# Finding the biaxial strain in the (0001) plane that gives LuY3O6 (R3) a set mean nearest-neighbour distance

Question: at which biaxial strain in the (0001) plane does the mean nearest-neighbour distance of LuY3O6 (R3) reach 2.2388 Å, within 0.0030 Å? Answered with PBE calculations in GPAW. Calculations can be done at 0, +1.2, +2.4 and +3.6 % only.

The first run, at 0 %, gives 2.2237 Å. Current value: too low. It is known that stretching a crystal usually moves its atoms apart. This points to +1.2 % as the next setting, and it gives 2.2406 Å. That is near enough to 2.2388 Å, so the search ends after two runs.